The aim of this search is to find the biaxial strain in the (001) plane at which the volume per atom of Hf3Ni2Si3 (Cmcm) reaches 15.26 Å³, within 0.03 Å³. Each run is a PET-OMat-S calculation in UPET. Calculations are possible at -3, -2, -1 and 0 %. Settings in between these values are not covered.

The starting point is -2 %, and the result there is 14.88 Å³. So far the value is too low. It is known that stretching a crystal usually gives it more volume, and this points to -1 % as the next setting. The run there returns 15.07 Å³.

From the last two runs, a linear estimate puts the target at about 0.0 %. The run is made at 0 %, the nearest available setting, and gives 15.26 Å³. That is close enough to the target of 15.26 Å³, and the search stops after three runs.